One candidate at a time, calculations with r2SCAN in GPAW 26.7.0 determine the formation energy until one of 10 crystals that contain barium gives -0.494 eV/atom within 0.100 eV/atom.

Earlier calculations give the volume per atom of each candidate, as the following table lists.

| candidate | structure | volume per atom (Å³) |
|---|---|---|
| BaTiS3 | P6_3/mmc | 23.4 |
| Ba2ZrTiO6 | Fm-3m | 13.8 |
| BaCd2P2 | P-3m1 | 25.8 |
| Ba3Al2Si2 | Immm | 31.8 |
| BaPbS2 | P2_1/c | 31.5 |
| BaBe2P2 | I4/mmm | 18.3 |
| Ba2SO | Pmma | 26.5 |
| Ba4Zr2HfTiO12 | I4mm | 14.3 |
| BaCaZrHfO6 | I-4 | 13.9 |
| BaO | NiAs type | 20.9 |

For crystals that contain barium, earlier results link a larger volume per atom to a higher formation energy in most cases. The choice of the next candidate follows this trend.

The search starts with BaPbS2, whose formation energy comes out at -1.562 eV/atom. Too low. A candidate with a larger volume per atom follows, namely Ba3Al2Si2 at 31.8 Å³, and yields -0.456 eV/atom. The search ends here, after two runs, with this crystal as the answer.